**Selection by longitudinal speed of sound among crystals that contain lead**

Which of 9 crystals that contain lead has a longitudinal speed of sound of 6.851 km/s, within 0.200 km/s? To answer this, the longitudinal speed of sound is computed for each candidate in turn, with PET-MAD-S 1.6 in UPET.

The following table gives the known mean atomic mass of every candidate.

```
candidate          mean atomic mass (u)
MgSnPbSe3 (P3m1)                   97.9
La2Au2GePb (P3m1)                 158.6
SnPb2C3 (Imm2)                     94.9
SnPb6S7 (R-3m)                    113.3
Ba7CaPb16 (Pm)                    179.9
Ge3Pb (P6_3mc)                    106.3
Si3PbC4 (Cm)                       42.4
RbPbI3 (Cmcm)                     134.7
Si4GeSnPbC5 (Pm)                   47.6
```

For crystals that contain lead, a higher mean atomic mass has in earlier results usually been accompanied by a lower longitudinal speed of sound. The next candidate was selected accordingly.

The first calculation, for La2Au2GePb, yields a longitudinal speed of sound of 3.136 km/s.

To raise the result, a candidate with a lower mean atomic mass is selected: Si4GeSnPbC5 (47.6 u), giving 6.906 km/s.

Its value lies within the tolerance, and it is thus the crystal sought.